Which of 10 crystals of space group Imm2 has a longitudinal speed of sound of 5.749 km/s, within 0.200 km/s? To answer this, the longitudinal speed of sound is computed with PET-OMAD-S, using UPET 0.3.1, for one candidate at a time.

The following table summarizes the volume per atom of the candidates, as obtained in earlier calculations.

```
candidate    volume per atom (Å³)
MgZnHgTe3                    31.9
Ti2VMoN2                     11.6
AlIn2P3                      23.6
YSc2In3N6                    12.4
Si9Pb                        21.5
Si9Sn                        21.2
Si9Ge                        20.3
CsRbGeI5Br                   38.4
BeCd4Te3Se2                  29.2
Zr3Hf3N8                     13.1
```

Among crystals of space group Imm2, a larger volume per atom has mostly gone with a lower longitudinal speed of sound in earlier results, and the search makes use of this.

The first calculation is made for Si9Ge and yields 7.534 km/s.

This is too high, so the next candidate should have a larger volume per atom: BeCd4Te3Se2, with 29.2 Å³. It gives 3.499 km/s.

From the last two results, a linear estimate puts the target at a volume per atom of about 24.2 Å³. The best match among the remaining candidates is AlIn2P3, with 23.6 Å³. It gives 5.276 km/s.

The last two results, joined by a straight line, indicate a volume per atom of about 22.1 Å³. The next candidate is therefore Si9Pb, whose volume per atom of 21.5 Å³ is closest, and the calculation gives 6.110 km/s.

The interval from 21.5 Å³ to 23.6 Å³ is where, according to the results and the guiding rule, the volume per atom of the wanted crystal should lie. None of the candidates not yet computed falls inside it, and the search therefore ended without a result. Its closest approach was Si9Pb, at 6.110 km/s.